We search among 11 crystals that contain aluminium for one with a minimum optical phonon frequency of 58 cm⁻¹. A difference of 5 cm⁻¹ is allowed. Each candidate is calculated in turn with WC in SIESTA 5.4.2.

Below is the bulk modulus of each candidate, as found in earlier calculations.

```json
[
  {"candidate": "Al2NiRu (P4/mmm)", "bulk modulus (GPa)": 197.2},
  {"candidate": "AlSb (wurtzite)", "bulk modulus (GPa)": 54.7},
  {"candidate": "Al2GaInSe6 (R3)", "bulk modulus (GPa)": 70.5},
  {"candidate": "Al2In (CdI2 type)", "bulk modulus (GPa)": 58.0},
  {"candidate": "AlFeBi2O6 (R3)", "bulk modulus (GPa)": 136.9},
  {"candidate": "ZnAlPSe (R3m)", "bulk modulus (GPa)": 73.2},
  {"candidate": "Al2SbAs (R3m)", "bulk modulus (GPa)": 61.2},
  {"candidate": "Al2SbAs (P3m1)", "bulk modulus (GPa)": 60.2},
  {"candidate": "AlIn2SbAs2 (Imm2)", "bulk modulus (GPa)": 55.0},
  {"candidate": "Ta2Al3Co (R-3m)", "bulk modulus (GPa)": 186.1},
  {"candidate": "ScAlO3 (R-3)", "bulk modulus (GPa)": 207.6}
]
```

The bulk modulus helps us here. In earlier results for crystals that contain aluminium, crystals with a higher bulk modulus mostly also had a higher minimum optical phonon frequency.

We start with ScAlO3. The result is 235 cm⁻¹.

This is too high. So we pick a crystal with a lower bulk modulus: AlSb, with 54.7 GPa. It gives 45 cm⁻¹.

A linear estimate through the two most recent results gives a bulk modulus of about 65.2 GPa. Of the candidates still available, Al2SbAs (R3m) lies nearest at 61.2 GPa, and its result is 58 cm⁻¹.

This is the crystal we want. It took three runs to find it.